Target: a Young's modulus of 30.65 GPa, give or take 5.00 GPa. Candidates: 9 crystals of space group P1. Method: PET-OMat-S+D3(BJ) in UPET, one crystal per run. From earlier calculations, the volume per atom of each candidate is already known:

```
candidate,volume per atom (Å³)
Al7Sb3As3P,24.85
Ga5SbAsP3,22.19
In4Sb4Te10SeS,29.68
ZnCd4HgSe5S,27.15
In2Cu2TeSeS2,23.75
Zr3Si6Ge3N16,12.37
Ga2TeSe2,26.69
TaV3O10,10.88
Zn10TeSe3S6,21.15
```

The choice is guided by earlier results for crystals of space group P1, in which a larger volume per atom mostly meant a lower Young's modulus.

Starting with Al7Sb3As3P, we get a Young's modulus of 90.69 GPa. Too high. So next a crystal with a larger volume per atom: In4Sb4Te10SeS, whose volume per atom is 29.68 Å³. It gives 28.68 GPa. That matches the target of 30.65 GPa, so this crystal is the one, found after two runs.